Goal: among 11 crystals with the Heusler structure that contain tin, find one whose density of states near the Fermi level is 0.223 states/eV per atom, allowing 0.040 states/eV per atom either way. We run PBEsol in VASP for one candidate at a time. For each candidate, the mean nearest-neighbour distance is already known from earlier calculations:

```
candidate	mean nearest-neighbour distance (Å)
AgAu2Sn	2.89
ZrNi2Sn	2.70
NiCu2Sn	2.59
HfNi2Sn	2.68
TiRu2Sn	2.69
MnNi2Sn	2.58
LuRu2Sn	2.80
MnAu2Sn	2.86
Ag2AuSn	2.88
Co2NiSn	2.53
ZnAg2Sn	2.87
```

Earlier results for crystals with the Heusler structure that contain tin show that those with a larger mean nearest-neighbour distance mostly have a lower density of states near the Fermi level. We use that to pick the next candidate.

The first candidate, NiCu2Sn, gives 0.421 states/eV per atom.

To bring the value down, we choose a crystal with a larger mean nearest-neighbour distance, namely HfNi2Sn (2.68 Å). The result is 0.521 states/eV per atom.

The result for HfNi2Sn moved away from the target, against the rule of thumb, so the mean nearest-neighbour distance is not all that counts here. We carry on with the search. To bring the value down, we choose a crystal with a larger mean nearest-neighbour distance, namely LuRu2Sn (2.80 Å). The result is 1.149 states/eV per atom.

LuRu2Sn does not follow the rule of thumb: its result moved away from the target. So the mean nearest-neighbour distance is not everything, and we continue. To bring the value down, we choose a crystal with a larger mean nearest-neighbour distance, namely AgAu2Sn (2.89 Å). The result is 0.235 states/eV per atom.

This is close enough to the target of 0.223 states/eV per atom, so the search ends with this crystal after four runs.